A search over crystals of space group P-3m1 for a chosen density of states near the Fermi level

We search 12 crystals of space group P-3m1 for a density of states near the Fermi level of 1.751 states/eV per atom, allowing a deviation of 0.030 states/eV per atom. The calculations, one candidate at a time, use r2SCAN in the unnamed plane-wave code. The crystal structures used here had been relaxed beforehand with PBE. Below you find the mean atomic mass of each candidate, taken as known before the search starts.

| candidate | mean atomic mass (u) |
|---|---|
| Ge2Sn | 88.0 |
| BaCu2GeO4 | 50.1 |
| NiPd5 | 98.5 |
| Cu2HgSiO4 | 52.5 |
| Ti2NbO6 | 31.6 |
| PdPt2 | 165.5 |
| Fe2Pd | 72.7 |
| Co2Pd | 74.8 |
| Cu2GePbO4 | 58.9 |
| ZrTi2C3 | 37.2 |
| CoPtTe2 | 127.3 |
| MgCu2SnS4 | 49.8 |

Since earlier results for crystals of space group P-3m1 show that those with a higher mean atomic mass mostly have a higher density of states near the Fermi level, we let the mean atomic mass guide our choice.

1. Our first choice is BaCu2GeO4. Its density of states near the Fermi level is 0.608 states/eV per atom.
2. Too low. A crystal with a higher mean atomic mass should bring us closer, so we try CoPtTe2 with 127.3 u, which gives 0.708 states/eV per atom.
3. That falls short of the target, so we move to PdPt2, which has a higher mean atomic mass of 165.5 u. The calculation gives 1.771 states/eV per atom.

This matches the target of 1.751 states/eV per atom, so the search stops after three runs.